### Crystals of space group Cm screened for minimum direct gap

The target is a minimum direct gap of 1.743 eV, within 0.100 eV. The candidates are 13 crystals of space group Cm. They are calculated one after the other with r2SCAN in the unnamed plane-wave code. Structure relaxation was done separately, with PBE.

For guidance, here is the known mean atomic mass of each candidate:

| candidate | mean atomic mass (u) |
|---|---|
| Lu2TaPO8 | 57 |
| AlGa2In3P6 | 58 |
| HfTiO4 | 48 |
| Y2TaNO8 | 42 |
| AlGa2In3N6 | 50 |
| Ti4SN4O | 30 |
| Zn2Al3InO8 | 32 |
| AlGa2In3As6 | 80 |
| In5As2P3 | 82 |
| In8TeSeS6 | 82 |
| Al2GaN3 | 28 |
| Al2Ga3InN6 | 38 |
| AlGa3B2P6 | 37 |

For crystals of space group Cm, mean atomic mass and minimum direct gap mostly move in opposite directions in earlier results. A higher mean atomic mass thus points to a smaller minimum direct gap. This rule is limited to crystals of space group Cm.

The first candidate is Al2GaN3. Its minimum direct gap comes out at 3.724 eV. This is too high. The next candidate should have a higher mean atomic mass. AlGa2In3P6, at 58 u, gives 1.235 eV. A linear estimate from the last two results points to a mean atomic mass of about 52 u. The closest candidate left is AlGa2In3N6, with 50 u. Its result is 0.915 eV. AlGa2In3N6 does not follow the rule of thumb. Its result lies further from the target. The mean atomic mass is clearly not the only factor, and the search goes on. Since the result is too low, the next choice is AlGa3B2P6, with a lower mean atomic mass of 37 u. The calculation gives 1.743 eV. This crystal meets the target. No further candidates are needed.